Locating a wanted change in volume per atom among point defects in crystals that contain bromine

For 10 point defects in crystals that contain bromine I look for a change in volume per atom of 0.93 %, allowing 0.20 %. The change in volume per atom is calculated in UPET with PET-OMat-S+D3(BJ), one candidate after another.

The following table collects the distances to the site's neighbours of the candidates, taken from earlier calculations.

```
candidate    crystal structure                                                               defect  mean distance to neighbours (Å)
Al2Se2BrCl                Pmm2                      25% Sb, −1.2% biaxial strain in the (001) plane                             2.68
NaBr                 rock salt                                           Hg-doped, cell of 32 atoms                             3.10
NiIBr                      R3m                                            S-doped, cell of 24 atoms                             2.29
K5BrCl4                   R-3m                                                             6.67% Sr                             2.94
CdHgBr4                  P-4m2  S-doped, +0.75% biaxial strain in the (001) plane, cell of 24 atoms                             2.43
MgBr2                CdI2 type                   11.1% In, −0.5% biaxial strain in the (0001) plane                             2.84
PbBrF                   P4/nmm                                            I-doped, cell of 24 atoms                             3.52
Mg4AsBr3Cl2              P-62m                                                               25% Cu                             2.57
La2Br3Cl3                   Pm                                                             16.7% Se                             3.34
Hg3Te2Br2                I2_13                                            S-doped, cell of 28 atoms                             2.46
```

The choice is guided by a trend seen earlier for point defects in crystals that contain bromine. Where the distance to the site's neighbours is larger, the change in volume per atom is mostly larger as well.

1. Beginning with Hg-doped NaBr, I get 2.55 %.
2. Since the result lies above the target, I choose a candidate with a smaller distance to the site's neighbours. It is MgBr2 with 11.1% In (2.84 Å), and the result is 0.94 %.

So this is the crystal the search was meant to find.